# Finding the pressure that gives Cs2SnCl6 (Fm-3m) the wanted mean nearest-neighbour distance

I want to find the pressure at which Cs2SnCl6 (Fm-3m) has a mean nearest-neighbour distance of 2.7084 Å, to within 0.0020 Å. The runs use r2SCAN in VASP. The setup allows runs at 0, 0.5, 1 and 2 GPa, with no settings in between or beyond these.

At 0 GPa the result is 2.7311 Å. The value so far is too high. Since pressure usually brings the atoms closer together, the next run moves to 0.5 GPa, which gives 2.7189 Å. A linear estimate from the last two points puts the target near 0.93 GPa. I run at 1 GPa, the closest setting, and get 2.7086 Å. With this result inside the tolerance, the search is complete after three runs.